The question is at which pressure the lattice parameter c of Ta3NbCN3 (Cm) reaches 5.539 Å, within 0.006 Å. Calculations with PET-OMAD-S in UPET are used to answer it. Calculations could be carried out only at the following settings: 0, 3, 6 and 12 GPa.

At 0 GPa, the result was 5.597 Å. The present result is too high, and because pressure usually shortens the lattice parameters, the appropriate side of the range is clear. The next run, at 3 GPa, returned 5.568 Å. A straight line through the last two runs reaches the target at about 6.0 GPa. The nearest available setting, 6 GPa, gave 5.542 Å. The target is thus met within the tolerance, and the search concludes.